We determine the share of F replaced by Cl at which the refractive index of LiF (rock salt) reaches 1.56 to within 0.01, using r2SCAN calculations in the unnamed code. The settings considered here are limited to 0, 25, 50, 75 and 100 %.

At 0 %, the first run returns 1.41. With the extreme setting yielding an insufficient value in the first run, the remaining candidates all lie on a single side. The subsequent calculation at 25 % returns 1.49. A linear estimate from the two latest runs gives approximately 47 %. Running at the nearest available setting, 50 %, yields 1.56. The result agrees with 1.56 to within the tolerance, so the search ends here, after three runs in total.